I sought, among 11 crystals of space group C2, a crystal with an effective hole mass of 2.95 mₑ within 0.10 mₑ. The effective hole mass was computed with r2SCAN in VASP, one candidate at a time. From earlier calculations, the minimum direct gap of each candidate is already known. I list these values in the following table.

| candidate | minimum direct gap (eV) |
|---|---|
| CdCu2GeSe2S2 | 0.446 |
| MgGe3O7 | 3.745 |
| SiS2 | 2.840 |
| Al8Ga2Sb5AsP4 | 1.095 |
| Mg3Zn3Ga4N8 | 1.495 |
| LuScSi2O7 | 5.355 |
| Sc2In2P3F3 | 0.865 |
| LuYTa2O8 | 4.720 |
| Ga5As2P3 | 1.768 |
| Ge3Sn3N8 | 1.083 |
| ScAlCdTe2S2 | 2.156 |

For crystals of space group C2, previous results indicate that the effective hole mass is mostly larger when the minimum direct gap is larger. This tells me which candidate to take next.

The search starts with Al8Ga2Sb5AsP4. Its effective hole mass is 0.23 mₑ.

Since the value falls short of the target, the next candidate should have a larger minimum direct gap. I chose LuYTa2O8 (4.720 eV) and obtained 1.85 mₑ.

This is too low, so I turned to a crystal with a larger minimum direct gap: LuScSi2O7, whose minimum direct gap is 5.355 eV. It gives 2.97 mₑ.

The search is over: this is the crystal that meets the target of 2.95 mₑ.